**Picking one of the crystals that contain lead by its Young's modulus**

Among 11 crystals that contain lead, I looked for one with a Young's modulus of 40.3 GPa to within 7.0 GPa. The calculations were done with optB88-vdW in SIESTA 5.4.2, one candidate at a time. We already have the volume per atom of each candidate from earlier calculations. I have listed them here:

```
candidate,structure,volume per atom (Å³)
SrYPb6,Fm-3m,30.817
Ba2TiPbO6,Fm-3m,14.686
YPb3,Cu3Au type,29.567
PbO,P4/nmm,21.461
Ba2ZrPbO6,Fm-3m,15.747
IrPb,P6/mmm,22.511
KPbCl3,cubic perovskite,36.475
CdPbPF,P4/nmm,20.759
CdPbP2,I-42d,28.358
Pb2SeSO6,Pm,15.784
SrPbF4,R-3m,16.758
```

For crystals that contain lead, earlier results suggest that the volume per atom and the Young's modulus mostly move in opposite directions: a larger volume per atom tends to mean a lower Young's modulus. I chose the candidates with this in mind.

The first calculation, for CdPbPF, gave 53.0 GPa.

Since the result is above the target, I moved to a larger volume per atom and took IrPb (22.511 Å³), which gave 115.0 GPa.

Against the rule of thumb, IrPb took the result further from the target. So the volume per atom is only part of the picture, and the search continues. Since the result is above the target, I moved to a larger volume per atom and took SrYPb6 (30.817 Å³), which gave 36.5 GPa.

With 36.5 GPa, SrYPb6 meets the target of 40.3 GPa. In all, this took three runs.